Target: a mean nearest-neighbour distance of 2.3396 Å for Nb2AlC (P6_3/mmc), within 0.0010 Å. The setting varied is biaxial strain in the (11-20) plane, and each run uses PBEsol in VASP. No settings other than -0.8, 0, +0.8 and +1.6 % are available for calculation.

The first run, at -0.8 %, gives 2.3265 Å. So far the value is too low. It is known that stretching a crystal usually moves its atoms apart. Accordingly, +0.8 % is tried next and gives 2.3454 Å. By a linear estimate the target lies at about +0.31 %. The nearest setting is 0 %, and it returns 2.3396 Å. The result is close enough to the target, and no further runs are needed.